**Searching crystals that contain oxygen for a given elastic constant C33**

Which of 11 crystals that contain oxygen has an elastic constant C33 of 159 GPa, within 9 GPa? Candidates are calculated one by one with MACE-MPA-0 in MACE.

Known from earlier calculations, the formation energy values of the candidates are as follows.

| candidate | structure | formation energy (eV/atom) |
|---|---|---|
| Mg3SeO6 | R-3 | −2.09 |
| Ca3TiO5 | I4/mcm | −3.08 |
| Au8SO3 | P-42m | −0.03 |
| NbAlSiGeO8 | I-4m2 | −2.45 |
| AlRuBi2O6 | R-3 | −1.61 |
| Ca3Zn2O5 | R-3m | −2.40 |
| LiBiO3 | R-3 | −1.34 |
| BaHfAl2O6 | P4/mmm | −2.97 |
| TiAl2GaO6 | R3 | −2.78 |
| MgGeO3 | R32 | −2.22 |
| Sr2NbSnO6 | P4/m | −2.63 |

Among crystals that contain oxygen, those with a higher formation energy mostly have a lower elastic constant C33, according to earlier results. The choice follows that.

The first candidate is BaHfAl2O6. Its elastic constant C33 comes out as 298 GPa.

Above target, so AlRuBi2O6 is chosen for its higher formation energy of −1.61 eV/atom. It yields 158 GPa.

The search ends here, after two runs. This crystal is the one sought.